Using SevenNet-l3i5 in SevenNet, we look for the strain along [100] under uniaxial stress at which the uniaxial stress of BaSn2PbO6 (P4/mmm) comes to -2.222 GPa, with a tolerance of 0.200 GPa. The calculations are possible at -1, -0.5, +0.5 and +1 % and at no other setting.

At -0.5 %, our first run yields -1.097 GPa.

So far the result is too high. We know that more stretching needs more tensile stress. This points to -1 %, which yields -2.247 GPa.

The result falls within the tolerance, so no further run is needed.

By interpolation between the runs, the value of exactly -2.222 GPa corresponds to about -0.989 %.